The aim is to find the biaxial strain in the (0001) plane giving Sc2Ge2Se2S3 (P3m1) a mean nearest-neighbour distance of 2.637 Å, accurate to 0.001 Å. Each run is an r2SCAN+rVV10 calculation in the unnamed plane-wave code. We can run calculations at -1, -0.5, 0, +0.5 and +1 % and at no other settings.

We start at 0 %, which gives 2.632 Å. As stretching a crystal usually moves its atoms apart, and the result so far is too low, +0.5 % is tried next. It yields 2.637 Å. That is within the tolerance, and the search is complete.